This search looks for a crystal among 10 sheets that contain sulfur whose minimum direct gap comes to 0.87 eV, to within 0.05 eV. Each is calculated in turn with rev-vdW-DF2 in Quantum ESPRESSO 7.5. Mean nearest-neighbour distance of the candidates, from earlier calculations:

| candidate | form | mean nearest-neighbour distance (Å) |
|---|---|---|
| Mo4Se7S | 2 layers | 2.4898 |
| GaIn3Se2S2 | single layer | 2.5135 |
| Sn2SeS3 | 2 layers | 2.6083 |
| WS2 | 4 layers | 2.4169 |
| Pb4Te2SeS | single layer | 2.9323 |
| In2SeS | single layer | 2.6037 |
| ZrHfSe3S | 3 layers | 2.6182 |
| ZnSnSeS | 3 layers | 2.4953 |
| PtSn2S6 | single layer | 2.4759 |
| PdS2 | 4 layers | 2.1897 |

Earlier results for sheets that contain sulfur show that a larger mean nearest-neighbour distance mostly comes with a smaller minimum direct gap. This guides the choice of candidate.

Starting point ZnSnSeS, result 1.13 eV. This is too high, so a crystal with a larger mean nearest-neighbour distance comes next: In2SeS, whose mean nearest-neighbour distance is 2.6037 Å. It gives 1.68 eV. Against expectation, In2SeS lands further from the target. So mean nearest-neighbour distance is not the only factor. Result too high. Next candidate Pb4Te2SeS, mean nearest-neighbour distance 2.9323 Å, larger than before. Result 0.46 eV. This lies below the target. A crystal with a smaller mean nearest-neighbour distance is tried next: ZrHfSe3S, at 2.6182 Å. The result is 0.46 eV. Result too low. Next candidate Sn2SeS3, mean nearest-neighbour distance 2.6083 Å, smaller than before. Result 0.86 eV. Match found after five runs: this is the crystal that was sought.